## Dependence of the volume per atom of Ta3W5 (Pmmm) on the share of W replaced by Nb

The aim is to find the share of W replaced by Nb at which the volume per atom of Ta3W5 (Pmmm) reaches 17.44 Å³, within 0.05 Å³. Calculations with PBEsol in GPAW 26.7.0 are used to answer this. Calculations are available only at the settings 0, 20, 60, 80 and 100 %.

The first run, at 80 %, gives 17.28 Å³. This is too low. A single run does not show which way the setting should move, so a second run is made at 20 %. It gives 16.52 Å³. A straight line through the last two runs reaches the target at about 93 %. The nearest available setting is 100 %, which gives 17.55 Å³. Although the target of 17.44 Å³ lies between the results for 80 % and 100 %, which are adjacent settings, neither result is within the tolerance. Of the two, 100 % comes closest, giving 17.55 Å³. Interpolating linearly between them, the target would be reached at about 92 %.